We want the mean nearest-neighbour distance of ZrSn3S8 (single layer) to come to 2.5766 Å, within 0.0020 Å, and ask which biaxial strain in its plane achieves this. The answer comes from r2SCAN calculations in GPAW. Only the settings -2.4, -1.2, 0, +1.2 and +2.4 % are open to calculation, and no values in between can be tried.

The search opens with a run at 0 %, which gives 2.5653 Å. So far the value is too low. Physics gives a clear hint here: stretching a crystal usually moves its atoms apart. Following that hint, we move to +2.4 % and obtain 2.5876 Å. A straight line through the last two runs reaches the target at about +1.2 %. The nearest setting available is +1.2 %, which gives 2.5764 Å. The search is finished, since this value is close enough to 2.5766 Å. It took three runs.